**Dependence of the uniaxial stress of Ge2SiN4 (Pm) on strain along [010] under uniaxial stress**

The question addressed here is at which strain along [010] under uniaxial stress the uniaxial stress of Ge2SiN4 (Pm) comes to 8.98 GPa within 0.90 GPa. Calculations with LDA in CP2K 2026.2 provide the answer. Calculations are available only at the settings -2, -1, +1 and +2 %.

Starting at -1 %, the calculation returns -4.43 GPa. The value obtained so far is too low. Since more stretching needs more tensile stress, the next run uses +1 %, which gives 4.34 GPa.

A straight line through the last two runs reaches the target at about +2.1 %. The nearest available setting is +2 %, which gives 8.36 GPa. This value lies within the tolerance of the target, so the search stops here.